## Finding the pressure that gives LiCl (rock salt) the wanted volume per atom

For LiCl (rock salt), we search for the pressure that gives a volume per atom of 14.04 Å³, with a tolerance of 0.40 Å³. The calculations use PBE in the unnamed code. Calculations are limited to this set: -2, -1, 0, 1.8, 4.2, 9, 18, 30, 45 and 60 GPa.

We start at 0 GPa and get 17.08 Å³. A value that is too high has to be corrected, and because pressure lowers the volume per atom, the correction means going to 9 GPa. That run gives 14.14 Å³. The result lies within the tolerance, which completes the search.